What we want is the pressure at which Al3As2P (P3m1) has a band gap of 2.734 eV, give or take 0.005 eV. To find it, we run PBE0 calculations in PySCF. For the structures, we used ones already relaxed with PBEsol, a separate method from the one used here. Our options for the calculation are 0, 1, 2, 3 and 4 GPa. Any answer has to be one of these.

Our first run is at 0 GPa, and it returns 2.797 eV. Look at where we started: an end of the range, and the value was already too high. Only one direction is left, so we go to 1 GPa, which gives 2.772 eV. Right direction, but not far enough yet. Next is 2 GPa, further along, with 2.747 eV. The last step helped, but only partly, so we push on to 3 GPa and get 2.723 eV. Between 2 GPa and 3 GPa the result crosses 2.734 eV, but those are neighbouring settings and neither lands within the tolerance. We stop here. The best we have is 3 GPa, giving 2.723 eV, and a linear estimate puts the crossing at about 2.5 GPa.